Below, 9 films that contain mercury are examined one at a time until one has an ionisation energy within 0.1 eV of 5.2 eV. Each ionisation energy is calculated with PBE in VASP 6.6.1.

Earlier calculations give the mean nearest-neighbour distance for every candidate, as shown in the following table.

```
candidate        crystal structure    film  mean nearest-neighbour distance (Å)
MgHgS2(11-20)                  R3m   4.1 Å                               2.3966
Zn4HgTeSe4(100)               Imm2   6.3 Å                               2.4950
ZnHg4Te5(100)                I-4m2   7.0 Å                               2.7776
Hg5Te3Se2(100)                Imm2   6.9 Å                               2.7253
HgTe(110)              zinc blende  11.8 Å                               2.8326
CdHg4Te5(100)                I-4m2   9.4 Å                               2.8140
ZnCdHgS3(11-20)               P3m1   8.2 Å                               2.4113
ZnHgTeSe(11-20)                R3m   8.8 Å                               2.5760
CdHgSeS(11-20)                P3m1   4.3 Å                               2.5143
```

For films that contain mercury, earlier results suggest that a larger mean nearest-neighbour distance usually comes with a lower ionisation energy, and the search follows this.

For the first candidate, CdHg4Te5(100), the ionisation energy comes out as 5.0 eV. The value lies below the target. The next candidate, Hg5Te3Se2(100), has a smaller mean nearest-neighbour distance of 2.7253 Å and yields 5.1 eV. This is the crystal we were looking for, and the search ends here.